# Identification among crystals that contain titanium of a crystal with a given effective hole mass

Which of 13 crystals that contain titanium has an effective hole mass of 0.83 mₑ, to within 0.07 mₑ? Candidates are calculated one after another with vdW-DF-cx in SIESTA 5.4.2. The table below shows the band gap of each candidate, as obtained in earlier calculations.

| candidate | structure | band gap (eV) |
|---|---|---|
| BaSrHfTiO6 | Pmmm | 2.356 |
| ZrTi3N4Cl4 | Cmm2 | 0.801 |
| Li2TiWO6 | R3 | 2.824 |
| TiO2 | I4_1/amd | 2.043 |
| Ti2GeO6 | C222 | 3.755 |
| ZrHfTiSiO8 | Pmm2 | 3.061 |
| HfTi3N4Cl4 | Cmm2 | 0.801 |
| Hf2TiSi3C6 | P31m | 1.085 |
| Sr2TiO4 | I4/mmm | 2.001 |
| TiSn3O8 | I-42m | 1.471 |
| TiSiC2 | P-4m2 | 0.311 |
| TiMnIr2Br12 | C2 | 0.472 |
| ZrTiPb2O6 | I4mm | 2.297 |

The search is guided by earlier results for crystals that contain titanium: in these, a larger band gap is mostly accompanied by a larger effective hole mass.

1. The first candidate is HfTi3N4Cl4, whose effective hole mass comes out as 0.35 mₑ.
2. Too low. The search turns to TiSn3O8, whose band gap of 1.471 eV is larger, and finds 1.74 mₑ.
3. A linear estimate from the two most recent results places the target near a band gap of 1.032 eV. The closest remaining candidate is Hf2TiSi3C6 (1.085 eV), which yields 0.87 mₑ.

This lies within the tolerance around the target of 0.83 mₑ, so this crystal is the one sought. The search required three runs.